Biaxial strain in the (0001) plane and the mean nearest-neighbour distance of Al2SeS (P3m1)

Calculations with PBE+D3(BJ) in GPAW 26.7.0 are used to find the biaxial strain in the (0001) plane at which Al2SeS (P3m1) attains a mean nearest-neighbour distance of 2.4009 Å, to within 0.0010 Å. Runs can be carried out at -0.8, 0, +0.8 and +1.6 %, and at no other setting.

The opening run is made at 0 % and gives 2.3840 Å. Physical reasoning fixes the next step. The present value is too low, and stretching a crystal usually moves its atoms apart, so the search continues with +0.8 %, giving 2.3921 Å. A linear estimate from the last two results places the target near +1.67 %. The closest setting available, +1.6 %, yields 2.4004 Å. This value lies within the tolerance of the target, so the search stops here.